**Finding the biaxial strain in the (100) plane that gives Mg3Al2N4 (C2/c) a chosen band gap**

This page records a search for the biaxial strain in the (100) plane at which the band gap of Mg3Al2N4 (C2/c) comes to 3.60 eV, with a tolerance of 0.01 eV. All runs use HSE06@PBE in GPAW 26.7.0. Before these calculations, all structures had been relaxed using PBE. Only the settings 0, +1, +2 and +3 % are available for runs.

We start at 0 %, which gives 3.90 eV. The first run used the setting at one end of the range, and its value came out too high. That leaves only the settings on one side, so +2 % is tried next. It gives 3.71 eV. On a straight line through the two most recent points, the target would be met at about +3.2 %. The closest available setting, +3 %, gives 3.60 eV. That is close enough to the target of 3.60 eV, and the search stops after three runs.